## Tuning the volume per atom of HfNiIr2Si4 (Pm) by biaxial strain in the (010) plane

Target: a volume per atom of 14.605 Å³ for HfNiIr2Si4 (Pm), within 0.020 Å³. Calculations with PBE in CP2K 2026.2 search over biaxial strain in the (010) plane. Runs can be made at -1.6, -0.8, 0, +0.8 and +1.6 % and at no other settings.

At +1.6 %, the result is 14.968 Å³. It is known that stretching a crystal usually gives it more volume. With the current value too high, the next setting is 0 %, giving 14.737 Å³. A linear estimate from the last two runs puts the target near -0.91 %. The closest setting, -0.8 %, yields 14.619 Å³. The run at -0.8 % lands within tolerance: 14.619 Å³. Total: three runs.